Searching crystals that contain ruthenium for a given elastic constant C11

Candidates: 12 crystals that contain ruthenium. Target elastic constant C11: 290 GPa, within 8 GPa. Method: PET-OMAD-S in UPET, one candidate at a time.

The volume per atom of every candidate is known from earlier calculations. It is listed below.

| candidate | structure | volume per atom (Å³) |
|---|---|---|
| NbAlRu2 | P4/mmm | 14.351 |
| RuWN2 | R-3m | 9.701 |
| CuRu | P4/mmm | 12.613 |
| ScHfRu2 | P4/mmm | 16.145 |
| TiTa2Ru3 | P4/mmm | 15.002 |
| ZrHfRu2Sb2 | R3m | 20.364 |
| AlCuRu | half-Heusler | 14.671 |
| NbAl2Ru3 | P4/mmm | 13.975 |
| TaNbRu2 | P4/mmm | 15.557 |
| Lu4Ag2AuRu | R-3m | 20.451 |
| Ta2NbRu3 | P4/mmm | 15.565 |
| Ti2AlRu | P4/mmm | 14.863 |

For crystals that contain ruthenium, volume per atom and elastic constant C11 tend to move in opposite directions. Earlier results show a larger volume per atom mostly paired with a lower elastic constant C11. This steers the choice.

1. The first candidate is RuWN2. Its elastic constant C11 comes out at 466 GPa.
2. The result exceeds the target. So the search moves to a larger volume per atom, picking AlCuRu (14.671 Å³). The result is 179 GPa.
3. Fitting a straight line to the last two points gives a volume per atom of about 12.749 Å³. CuRu, at 12.613 Å³, is the nearest match left. It yields 285 GPa.

This crystal fits the requirement. No further candidates are needed.